Crystals of three elements screened for a target volume per atom

Out of 14 crystals of three elements, one with a volume per atom of 14.4 Å³ is wanted, within 0.9 Å³. The volume per atom of each candidate is calculated separately, with r2SCAN in the unnamed code.

Each candidate's mean atomic mass is already available and is shown in the table below.

```
candidate	structure	mean atomic mass (u)
Ta3NbC4	I4/mmm	85.5
BaPdO3	P6_3/mmc	58.3
GaIn2Bi3	I-4m2	154.4
Ta2VMo3	P4/mmm	116.8
Sc2AlC2	I4/mmm	28.2
PbTiO3	cubic perovskite	60.6
RbAuTe2	P6_3/mmc	134.4
Cd2SeS	I-42d	84.0
ZnCd3S4	I-42m	66.4
TiSiO4	Pmma	23.3
MgTiO3	R-3	24.0
Al3Ga2As5	I-4m2	59.5
ScTaO4	Cmc2_1	48.3
ZnIn2O4	spinel	51.3
```

Among crystals of three elements, a higher mean atomic mass has mostly gone together with a larger volume per atom in earlier results, and the search uses this to choose the next candidate. A first calculation for RbAuTe2 gives a volume per atom of 33.5 Å³. This is too high, so the next candidate has a lower mean atomic mass: ScTaO4, whose mean atomic mass is 48.3 u. It gives 12.6 Å³. From the last two results, a straight line reaches the target at a mean atomic mass of roughly 55.7 u. The remaining candidate closest to this is BaPdO3, at 58.3 u, and it gives 14.8 Å³. The result lies within the tolerance, which makes this the crystal the search set out to find.